## Selecting among crystals that contain phosphorus by effective electron mass

The aim is to find, among 9 crystals that contain phosphorus, one whose effective electron mass equals 0.50 mₑ within 0.03 mₑ. Candidates are calculated one at a time with LDA, using GPAW. The crystal structures had been relaxed with PBE+D3(BJ) before these calculations. The following table lists the band gap of the candidates, taken from earlier calculations.

| candidate | structure | band gap (eV) |
|---|---|---|
| SiPCl | Ima2 | 1.3 |
| B2PN | Pmm2 | 0.4 |
| P2TeO8 | C2/m | 0.9 |
| AlGa2B3P6 | Amm2 | 0.7 |
| LiPH2O2 | C2/m | 4.8 |
| B2PN | P-6m2 | 0.3 |
| LuNbP2I2 | Pm | 1.0 |
| SiPBr | Ima2 | 0.8 |
| AlB3P2N2 | Pmm2 | 0.5 |

For crystals that contain phosphorus, earlier results indicate that the effective electron mass is mostly larger where the band gap is larger. This trend guides the search.

As the first candidate, P2TeO8 has an effective electron mass of 0.71 mₑ. Being above the target, the result calls for a smaller band gap. The next candidate, B2PN (P-6m2) at 0.3 eV, gives 0.28 mₑ. Being below the target, the result calls for a larger band gap. The next candidate, SiPBr at 0.8 eV, gives 0.47 mₑ. With a result matching 0.50 mₑ, this crystal is the one sought, identified after three runs.